**Pressure needed for a given lattice parameter a in CdPbTeSe (R3m)**

CdPbTeSe (R3m): the pressure that gives a lattice parameter a of 4.279 Å within 0.008 Å is sought. Each run uses r2SCAN in VASP 6.6.1. The grid of settings is fixed at 0, 2, 4 and 8 GPa, so every run has to use one of these.

At 0 GPa the result is 4.330 Å.

As pressure usually shortens the lattice parameters, a value that is too high calls for a step toward 2 GPa. That run gives 4.281 Å. 4.281 Å at 2 GPa is within tolerance. Search closed after two runs.